I need the share of As replaced by P at which GaAlAs2 (Cm) has a lattice parameter c of 7.99 Å, with a tolerance of 0.02 Å. To find it I ran PBEsol calculations in VASP at several settings. The settings open to me are 0, 16.7, 66.7, 83.3 and 100 %. Nothing in between can be run.

A first calculation at 0 % yields 8.03 Å. The first run was at the end of the setting range, and its value was too high. With only one direction left, I moved to 66.7 %, which gave 7.82 Å. From the last two runs, a linear estimate points to about 13 %, so I chose 16.7 % as the nearest available setting. It gives 7.98 Å. That is within tolerance, so I stopped there.